Formation energy of Hf4NbC3N2 (Imm2) as a function of share of Hf replaced by Zr

Target: a formation energy of −1.3854 eV/atom (tolerance 0.0010 eV/atom) for Hf4NbC3N2 (Imm2), adjusted through the share of Hf replaced by Zr. Method: r2SCAN, GPAW. Calculations are available only at 0, 25, 50 and 75 %.

At 50 %, the first calculation yields −1.3817 eV/atom. Too high. With only one run, the direction is unknown, so 75 % was tried next. The result is −1.3727 eV/atom. The direction of the last step was wrong. Reversing it, the run at 25 % gives −1.3852 eV/atom. The deviation from the target of −1.3854 eV/atom is within the tolerance, and the search ends after three runs.